Finding the strain along [0001] under uniaxial stress that gives TiZnO3 (R-3) a target birefringence

The question here is at which strain along [0001] under uniaxial stress the birefringence of TiZnO3 (R-3) reaches -0.2218, within 0.0010. We answer it with r2SCAN calculations in the unnamed code. Calculations are possible at 0, +0.75, +1.5 and +2.25 %, and at no other settings.

Running at 0 % first, we obtain -0.2262. With the first run at the end of the range already too low, every remaining candidate lies on one side. The workflow picks +1.5 % and obtains -0.2115. A straight line through the last two runs reaches the target at about +0.45 %. The nearest available setting is +0.75 %, which gives -0.2189. Between 0 % and +0.75 %, two adjacent settings, the result crosses -0.2218, but neither lands within the tolerance. The nearest result is -0.2189, from +0.75 %. Interpolating linearly between them gives an estimate of about +0.45 %.